### Tuning the band gap of SiGe (zinc blende) by pressure

Task: find the pressure at which SiGe (zinc blende) has a band gap of 0.68 eV (tolerance 0.01 eV). Calculations are run with r2SCAN in the unnamed code. The available settings are limited to 0, 2, 4 and 6 GPa.

The search begins at 0 GPa, which gives 0.77 eV. With the first value too high and the first setting already at the edge of the range, all remaining candidates lie on one side. The run at 2 GPa followed, giving 0.75 eV. Not far enough yet. The next run is at 6 GPa: 0.68 eV. This meets the target of 0.68 eV within the tolerance. No further runs were made.